I want the biaxial strain in the (0001) plane at which Sc2AlGaO6 (R3) has a band gap of 4.882 eV, to within 0.040 eV. To find it, I run PBEsol calculations in VASP. I can only carry out calculations at -1.2, 0, +1.2 and +2.4 % and at no other setting.

I start at +2.4 %, which gives 4.193 eV. I began with the setting at the end of the range. The value there is too low, so the remaining candidates all lie on one side, and I continue with +1.2 %, which gives 4.479 eV. From the last two points, a straight line gives roughly -0.5 %. The closest setting I can use is 0 %, and it gives 4.765 eV. The direction was right, the step too small, so I try -1.2 % further on, which gives 4.905 eV. The run at -1.2 % gives 4.905 eV, which lies within the tolerance. So the answer is -1.2 %, found in four runs. Interpolating between the runs, I would expect exactly 4.882 eV at about -1.00 %.